We look for the biaxial strain in its plane at which SnSe (single layer) has an electron affinity of 3.59 eV, within 0.01 eV, and run PBEsol calculations in Quantum ESPRESSO to find it. Before these calculations, we relax all crystal structures with PBE. The data set contains runs at 0, +1.2, +2.4 and +4.8 % only.

The first run, at 0 %, gives 3.54 eV. The search opens at the extreme setting, and the result falls short of the target. Settings on one side are all that is left, and the next run, at +1.2 %, yields 3.58 eV. The search stops at +1.2 %, where the value of 3.58 eV meets the target of 3.59 eV.